Finding the biaxial strain in the (110) plane that gives ZnSiAs2 (I-42d) a target minimum direct gap

Using HSE06 in VASP 6.6.1, the biaxial strain in the (110) plane was adjusted from run to run to bring the minimum direct gap of ZnSiAs2 (I-42d) to 1.74 eV, within 0.03 eV. The available settings are limited to -3.6, -2.4, -1.2 and 0 %.

The first run, at 0 %, gives 1.82 eV. The first run used a setting at one end of the available range, and its value was too high. Only settings on one side therefore remain, and the next is -2.4 %, which gives 1.50 eV.

The target lies between the results at -2.4 % and 0 %, so -1.2 %, between the two, is tried next. It gives 1.69 eV. Between the neighbouring settings -1.2 % and 0 % the result passes through 1.74 eV, but no available setting lands within the tolerance. The best is -1.2 %, which gave 1.69 eV. By linear interpolation the target would be reached at about -0.7 %.